The aim of this experiment is to find the biaxial strain in the (001) plane at which Ag2BrCl (Imma) has a volume per atom of 23.568 Å³, with a tolerance of 0.030 Å³. The runs use PBE in GPAW 26.7.0. Calculations are available only at the following settings: 0, +1.2, +2.4 and +3.6 %.

The first run, at 0 %, gives 23.503 Å³.

So far the result is too low. It is known that stretching a crystal usually gives it more volume. The search therefore continues with +1.2 %, and the calculation returns 23.675 Å³.

The target of 23.568 Å³ lies between the results for 0 % and +1.2 %, which are neighbouring settings, but neither result is within the tolerance. The closest is 0 %, with 23.503 Å³. A straight line between the two results reaches the target at about +0.5 %.